**GaInSb2 (P-4m2): adjusting biaxial strain in the (001) plane to reach a prescribed maximum zone-centre phonon frequency without LO shift**

The question addressed is which biaxial strain in the (001) plane brings the maximum zone-centre phonon frequency without LO shift of GaInSb2 (P-4m2) to 194.85 cm⁻¹, within 0.50 cm⁻¹. Answers are obtained from PBE+D3(BJ) calculations carried out in VASP 6.6.1. Calculations are available only at the following settings: -1, -0.5, 0, +0.5 and +1 %.

At 0 %, the initial calculation yields 200.64 cm⁻¹. As the result exceeds the target and its dependence on the setting is not yet known, a second point is taken at -0.5 %, which gives 203.36 cm⁻¹. A straight line through the last two results reaches the target at about +1.06 %. The nearest available setting, +1 %, gives 195.03 cm⁻¹. With this result inside the tolerance, the search is complete after three runs.